For NiPt3Si3Ge (Pm), we look for the biaxial strain in the (001) plane that gives a mean nearest-neighbour distance of 2.4010 Å, accepting a deviation of 0.0004 Å. The runs are done with VASP at the PBE level. Keep in mind that calculations are possible at -1.6, -0.8, 0, +0.8 and +1.6 % and at no other settings.

We start at 0 % and obtain 2.3970 Å.

Known from physics: stretching a crystal usually moves its atoms apart. With the current value too low, the search moves to +1.6 % and obtains 2.4009 Å.

This lies within the tolerance around the target of 2.4010 Å, so the search ends after two runs.